For Sr2ZrFeO6 (Fm-3m), we look for the strain along [110] under uniaxial stress at which the volume per atom equals 12.57 Å³ to within 0.01 Å³. Each run uses PBE in Quantum ESPRESSO. Only the settings -1.6, -0.8, 0 and +1.6 % can be computed, and the search is restricted to them.

The first run, at 0 %, gives 12.48 Å³. Setting +1.6 % is tried next and gives 12.57 Å³. The choice follows from the last result being too low, since stretching a crystal usually gives it more volume. That meets the target of 12.57 Å³ within the tolerance. The search ends after two runs.